At what biaxial strain in the (110) plane does the in-plane stress of InP (zinc blende) equal 1.430 GPa to within 0.300 GPa? This is determined by r2SCAN calculations in the unnamed code. Calculations are available only at the following settings: -2, -1, +1 and +2 %.

The search begins at -2 %, where the value obtained is -2.748 GPa. Present result: too low. Relevant relation: more stretching needs more tensile stress. Next setting: -1 %. Result at -1 %: -1.363 GPa. From the last two runs a linear estimate gives about +1.0 %, so the next run is at +1 %, the nearest setting to it. It returns 1.329 GPa. With this result the target of 1.430 GPa is reached within the tolerance, and the search stops.